Here we have 11 crystals that contain barium. We want one whose band gap is 2.11 eV, give or take 0.10 eV. The runs use PBEsol in SIESTA, one candidate at a time. The formation energy of every candidate is known from earlier calculations. Here they are.

| candidate | formation energy (eV/atom) |
|---|---|
| Ba2SrTi3O9 (Cm) | -3.40 |
| Ba3CaP2O (P4/mmm) | -1.35 |
| Ba3Zr2SnO9 (Cmmm) | -3.22 |
| Ba2NbBiO6 (P4/mmm) | -2.51 |
| Ba4CaO5 (I4/mmm) | -2.80 |
| Ba2CaZr2HfO9 (Amm2) | -3.56 |
| Ba2NbSbSe6 (P-3m1) | -1.13 |
| BaTa2PbO6 (P4/mmm) | -2.68 |
| BaLi2Ta2O7 (I4/mmm) | -2.97 |
| Ba6GeO8 (Fm-3m) | -2.48 |
| Ba2NiPtSe6 (P-3m1) | -0.97 |

For crystals that contain barium, earlier results link formation energy and band gap. Where the formation energy is higher, the band gap is mostly smaller. This helps us pick candidates.

We start with BaTa2PbO6. The result is 0.00 eV. Too low. We need a lower formation energy, so we take Ba2CaZr2HfO9 (-3.56 eV/atom). It gives 3.28 eV. Linear estimate puts the formation energy at about -3.25 eV/atom, so Ba3Zr2SnO9 (-3.22 eV/atom) is next. It gives 3.55 eV. Against the rule of thumb, Ba3Zr2SnO9 takes us away from the target. The formation energy is not the only factor. The search continues. To bring the value down, the next candidate should have a higher formation energy. The choice is Ba4CaO5, at -2.80 eV/atom, which gives 1.97 eV. The straight line through the last two results reaches the target at a formation energy of about -2.84 eV/atom, and BaLi2Ta2O7 (-2.97 eV/atom) is closest among those left. It gives 2.07 eV. This crystal meets the target of 2.11 eV. The search ends after five runs.